Among 10 crystals that contain niobium, I looked for one with a formation energy of -1.20 eV/atom, within 0.10 eV/atom. I calculated the formation energy with LDA in SIESTA 5.4.2, one candidate at a time. For reference, this table shows the mean nearest-neighbour distance of each candidate from earlier calculations.

| candidate | mean nearest-neighbour distance (Å) |
|---|---|
| NbW (R-3m) | 2.769 |
| NbMo3S8 (P-6m2) | 2.404 |
| Hf2Nb2MoC5 (R-3m) | 2.222 |
| Ba2NbFeO6 (P4/mmm) | 2.124 |
| Nb2W3Mo3 (R-3m) | 2.730 |
| Ta3NbO10 (Cm) | 1.916 |
| Nb2SeS3 (P3m1) | 2.476 |
| NbWMo2Se8 (Pmm2) | 2.539 |
| CaMg14Nb (P-6m2) | 3.022 |
| Li8NbO6 (R-3) | 1.899 |

In my earlier results for crystals that contain niobium, those with a larger mean nearest-neighbour distance mostly also have a higher formation energy. I used this to guide the choice, but only within crystals that contain niobium. I calculated Nb2W3Mo3 first. The result was -0.07 eV/atom. Too high. I picked NbMo3S8 next, with a smaller mean nearest-neighbour distance of 2.404 Å, and obtained -1.22 eV/atom. The value is close enough to -1.20 eV/atom, so this crystal is the one I wanted, found after two runs.